Selecting the biaxial strain in the (110) plane for a given strain normal to the plane in Cu2HgGeS4 (I-42m)

For Cu2HgGeS4 (I-42m), the biaxial strain in the (110) plane is to be found at which the strain normal to the plane equals 0.76 % within 0.07 %. To this end, a series of calculations is performed in the unnamed code with HSE06. Runs were possible at -1, -0.5, +0.5 and +1 % only, and the discussion below is confined to these settings.

The first calculation, at -0.5 %, gives 0.38 %. At -1 %, the calculation gives 0.76 %. This setting was selected because the preceding value was too low and because a crystal that is stretched in a plane usually gets thinner across it. This lies within the tolerance, and the search therefore ends after two runs.